The aim is the share of Ga replaced by Al at which Ga4Sb3P (P-43m) has a volume per atom of 27.899 Å³, to within 0.020 Å³. Calculations use optB88-vdW in CP2K. Only the settings 0, 25, 50, 75 and 100 % are available for calculation, and no values in between can be run.

The first run, at 100 %, gives 27.577 Å³. The first run used the setting at one end of the range, and its result was too low. Only settings on one side remain, so the next run used 50 %, which gave 27.720 Å³. Right direction, too small a step. The next run, at 25 %, gives 27.807 Å³. The step helped but fell short. Further on, at 0 %, the result is 27.901 Å³. That result is within the tolerance, and the search stops after four runs.